I have 8 crystals of space group Pm to choose from and want one with a bulk modulus of 172.2 GPa, within 4.0 GPa. The bulk modulus is calculated with PET-OMat-S in UPET, candidate by candidate. The following table lists the volume per atom for every candidate, as known from earlier calculations.

```
candidate      volume per atom (Å³)
Co2NiPtGe4                    14.28
Hf2GeN4                       15.13
Ni2PdRuSi2Ge2                 14.04
Pd4Ge2SnPb                    18.74
MnFe3Co2Ni6                   11.22
Co2PtIrSi4                    13.28
AlGa2In3P6                    23.51
ZnCd7Te4Se2S2                 31.16
```

Earlier results on crystals of space group Pm link a larger volume per atom to a lower bulk modulus in most cases, and I rely on that when picking candidates.

The first candidate is Hf2GeN4. Its bulk modulus comes out as 120.6 GPa. Since the value is too low, I choose a crystal with a smaller volume per atom, namely MnFe3Co2Ni6 at 11.22 Å³. Its result is 169.8 GPa. This crystal meets the requirement, so no further candidates need to be checked.